We searched for the pressure that brought the lattice parameter c of TiCu2PbO4 (I-4m2) to 12.0879 Å, within 0.0600 Å, using PBEsol calculations in VASP. The available settings were 0, 5, 10 and 20 GPa, and no runs were made at other values.

At 5 GPa, the first calculation gave 11.7134 Å.

The result was too low, and it is known that pressure usually shortens the lattice parameters. The search therefore moved to 0 GPa, which gave 12.0577 Å. That result was close enough to 12.0879 Å, so the search stopped after two runs.